The question is at which pressure the lattice parameter a of Zr2TiPb3O9 (Amm2) reaches 4.044 Å, within 0.002 Å. It is answered by PBE calculations in the unnamed code. Runs can be performed at the following settings only: 0, 2, 4 and 6 GPa.

The search is started at 4 GPa, where 4.058 Å results. It is known that pressure usually shortens the lattice parameters. With the current value too high, the search was therefore moved to 6 GPa, which gave 4.043 Å. The target of 4.044 Å is reached within the tolerance. No further settings were tried.